Si2GeN4 (Cc): finding the biaxial strain in the (001) plane that gives the wanted band gap

The question here is which biaxial strain in the (001) plane gives Si2GeN4 (Cc) a band gap of 2.90 eV, within 0.03 eV. I calculated it with PBEsol in GPAW. Runs are possible at -2, -1, 0, +1 and +2 % and at no other settings.

Starting at 0 %, I get 3.29 eV. Too high so far. With only one point the direction is unclear, so the second run is at -2 %, giving 3.42 eV. I reversed direction and ran +1 %, which gives 3.12 eV. Right direction, not far enough yet. Next is +2 %, giving 2.91 eV. That is within the tolerance, so the search ends here.

For reference, I have collected all of these runs below in the order I ran them.

| strain (%) | band gap (eV) |
|---|---|
| 0 | 3.29 |
| -2 | 3.42 |
| 1 | 3.12 |
| 2 | 2.91 |